### Finding the share of Sn replaced by Ge that gives Sn2SeS3 (C2) a chosen band gap

At which share of Sn replaced by Ge does the band gap of Sn2SeS3 (C2) reach 3.549 eV, within 0.030 eV? Calculations with PBE0@PBE in GPAW answer this. Structural relaxation had been done earlier, with r2SCAN. Runs are possible at 0, 25, 50, 75 and 100 %, and not at any setting in between.

At 50 %, the first run yields 3.628 eV. The value is too high, but one run alone does not show the direction. A run at 75 % follows and gives 3.718 eV. Drawing a straight line through the two latest points puts the target at roughly 28 %. At 25 %, the nearest available setting, the result is 3.491 eV. Neither of the adjacent settings 25 % and 50 % gives a result within the tolerance, although the target of 3.549 eV lies between them. The nearer one is 25 %, with 3.491 eV. If the result varied linearly between them, the target would be reached at about 36 %.